**A target density for Ba2TiTaO6 (P4/mmm) and the biaxial strain in the (110) plane that yields it**

The task is to find the biaxial strain in the (110) plane at which Ba2TiTaO6 (P4/mmm) has a density of 7.418 g/cm³. A deviation of 0.010 g/cm³ is allowed. Each run uses MACE-MPA-0 in MACE. The calculations can be done only at -3, -2, -1 and 0 %.

The first run is at 0 %. It gives 7.241 g/cm³. So far the result is too low. Since stretching a crystal usually lowers its density, we move to -1 %. The result is 7.330 g/cm³. A linear estimate from the last two runs points to about -2.0 %. We take the nearest setting, -2 %. The result is 7.417 g/cm³. The run at -2 % gives 7.417 g/cm³. That is close enough to 7.418 g/cm³. We needed three runs in total.